# The volume per atom of crystals of three elements: a search for a target value

Out of 11 crystals of three elements, we look for a crystal whose volume per atom comes to 16.47 Å³, allowing 0.60 Å³. Its volume per atom is computed candidate by candidate with revPBE in the unnamed plane-wave code. Each candidate's mean atomic mass, known beforehand, appears in the table that follows.

```
candidate,mean atomic mass (u)
TaSbSe (P4/mmm),127.23
LuTiO (P4/nmm),79.61
CsSe2N (R-3m),76.21
EuCd2P2 (P-3m1),87.75
SrVO3 (cubic perovskite),37.31
SrCo2P2 (I4/mmm),53.49
Hf3TiN4 (P-6m2),79.92
CaSi2Sb2 (P-3m1),67.95
Li2RuN2 (P-3m1),28.59
Zr3TiN4 (P4/mmm),47.20
PbZrO3 (cubic perovskite),69.28
```

For crystals of three elements, earlier results suggest that the mean atomic mass and the volume per atom tend to rise together: a higher mean atomic mass mostly comes with a larger volume per atom. This guides the choice of candidates. For the first candidate, LuTiO, the volume per atom is found to be 19.07 Å³. Being above the target, the result points toward a lower mean atomic mass, so we calculate CaSi2Sb2 (67.95 u) and find 25.82 Å³. CaSi2Sb2 brings the value further from the target, contrary to the guide. The mean atomic mass is therefore not all that counts, and the search continues. Since the value lies above the target, we turn to a crystal with a lower mean atomic mass, namely SrVO3 with 37.31 u, and obtain 11.71 Å³. The linear estimate based on the two most recent results is a mean atomic mass of about 47.65 u. Zr3TiN4 comes closest among the remaining crystals, at 47.20 u, and gives 11.74 Å³. Since the value lies below the target, we turn to a crystal with a higher mean atomic mass, namely SrCo2P2 with 53.49 u, and obtain 16.71 Å³. This crystal is therefore the one the search was looking for.